Share of Co replaced by In as a means to set the lattice parameter c of LiCoO2 (R-3m)

The aim here is to find the share of Co replaced by In that gives LiCoO2 (R-3m) a lattice parameter c of 13.7945 Å, within 0.0600 Å. All runs use PBEsol, in VASP 6.6.1. The calculations cover only the settings 0, 33.3, 66.7 and 100 %.

The search starts at 33.3 %. This gives 14.3080 Å.

This is too high. One run does not show which way to go. So a second run is made at 0 %. It gives 13.7975 Å.

That is within the tolerance, so no further run is needed.